Among 13 elemental crystals, the question is which has a bulk modulus of 42.9 GPa, within 3.0 GPa. To answer it, candidates are calculated in turn with PET-MAD-S 1.6 in UPET.

Values of the volume per atom for all candidates, known from earlier calculations, are given here.

| candidate | structure | volume per atom (Å³) |
|---|---|---|
| Sb | R-3m | 31.7 |
| Te | P4/mmm | 32.4 |
| Li | bcc | 21.4 |
| Si | diamond | 20.2 |
| Ag | hcp | 17.5 |
| Lu | hcp | 28.1 |
| Sc | fcc | 25.4 |
| Li | fcc | 21.0 |
| Ga | fcc | 17.8 |
| Ag | fcc | 17.5 |
| Ge | Ia-3 | 21.2 |
| Li | R-3m | 21.1 |
| Ir | hcp | 14.4 |

To choose among the candidates, we use what earlier results for elemental crystals show: a larger volume per atom mostly comes with a lower bulk modulus.

The first calculation, for Ga, gives a bulk modulus of 47.3 GPa. Since the result lies above the target, we turn to a crystal with a larger volume per atom. This is Si, at 20.2 Å³, and it gives 86.7 GPa. The result for Si moved away from the target, against the rule of thumb, so the volume per atom is not all that counts. The search continues. Since the result lies above the target, we turn to a crystal with a larger volume per atom. This is Sc, at 25.4 Å³, and it gives 45.3 GPa. The search ends with this crystal, after three runs.